# Which of the crystals of space group P6_3/mmc has the wanted electron mean free path at 300 K

Question: which of 11 crystals of space group P6_3/mmc has an electron mean free path at 300 K of 11 nm, within 1 nm? The electron mean free path at 300 K is calculated with r2SCAN in the unnamed code, one candidate at a time. Earlier calculations give the Drude plasma energy of each candidate:

| candidate | Drude plasma energy (eV) |
|---|---|
| SrPdAs | 4.7 |
| Au | 9.0 |
| Cu | 8.9 |
| Ag | 9.1 |
| Pd | 5.8 |
| Zr2S | 2.7 |
| LaZnSi | 3.4 |
| SrPtAs | 4.8 |
| Hf2S | 3.0 |
| Rh | 8.3 |
| Ti2In | 3.3 |

For crystals of space group P6_3/mmc, earlier results suggest that the electron mean free path at 300 K is mostly longer where the Drude plasma energy is higher, so the choice follows the Drude plasma energy.

Rh comes first. Its electron mean free path at 300 K is 6 nm. The result is too low. Next comes Ag, whose Drude plasma energy is higher (9.1 eV). It gives 45 nm. A straight line through the two latest results reaches the target at a Drude plasma energy of about 8.4 eV. Next is Cu, the closest left at 8.9 eV, giving 36 nm. Outcome: none. By the search rule and the results so far, the Drude plasma energy should lie between 8.3 eV and 8.9 eV. No remaining candidate has a Drude plasma energy in that interval. The nearest value came from Rh (6 nm).